## Selecting a crystal by formation energy among crystals that contain boron

PBE calculations in VASP 6.6.1 are run one candidate at a time to find which of 10 crystals that contain boron has a formation energy of -0.11 eV/atom, within 0.02 eV/atom.

Earlier calculations give the volume per atom for each candidate, as listed below.

| candidate | structure | volume per atom (Å³) |
|---|---|---|
| Sm2Co5B2C2 | Pbam | 11.2 |
| Mn3Mo3B8 | Pmm2 | 8.8 |
| CaFe4B4 | P4_2/n | 10.3 |
| LuCo4B | P6/mmm | 12.0 |
| Zr3Mn6Mo4B | P6_3/mmc | 15.6 |
| HfVB2 | P6_3/mmc | 11.9 |
| Tb5Fe19B6 | P6/mmm | 12.6 |
| Sm3Fe13B2 | P6/mmm | 13.8 |
| B5P3N2 | Imm2 | 9.3 |
| LiBC | P6_3/mmc | 7.7 |

The choice is guided by earlier results for crystals that contain boron: those with a larger volume per atom mostly have a higher formation energy.

1. The search begins with CaFe4B4, which gives -0.37 eV/atom.
2. Sm3Fe13B2 follows, as its volume per atom of 13.8 Å³ is larger and the last result was too low. The result is -0.12 eV/atom.

The search is complete, since this crystal's result is within the tolerance.